Selecting among single layers by in-plane Young's modulus

The question is which of 10 single layers has an in-plane Young's modulus of 64.43 N/m, within 3.00 N/m. The in-plane Young's modulus is calculated with r2SCAN in the unnamed code, for one candidate at a time. The following table collects known values. It lists the mean nearest-neighbour distance of each candidate, as found in earlier calculations.

| candidate | mean nearest-neighbour distance (Å) |
|---|---|
| BP | 1.85 |
| Hf3SnS8 | 2.55 |
| PtSe2 | 2.51 |
| InTe | 2.82 |
| HfTiTe4 | 2.81 |
| HfTiSe4 | 2.59 |
| HfTiS4 | 2.46 |
| GaIn3Te4 | 2.74 |
| W3Te2Se4 | 2.58 |
| InBiTe3 | 2.99 |

For single layers, a larger mean nearest-neighbour distance mostly goes with a lower in-plane Young's modulus. The search uses this as a guide.

The first calculation is for BP. Its in-plane Young's modulus is 143.50 N/m. Since this is too high, GaIn3Te4 is chosen next. Its mean nearest-neighbour distance, 2.74 Å, is larger. It gives 48.15 N/m. On a straight line through the last two points, the target lies at a mean nearest-neighbour distance of about 2.59 Å. HfTiSe4, with 2.59 Å, is nearest among those left. Its result is 70.42 N/m. The search ended without a match. From the results so far and the search rule, the wanted crystal should have a mean nearest-neighbour distance between 2.59 Å and 2.74 Å. None of the untried candidates lies in that range. The closest result was that of HfTiSe4, with 70.42 N/m.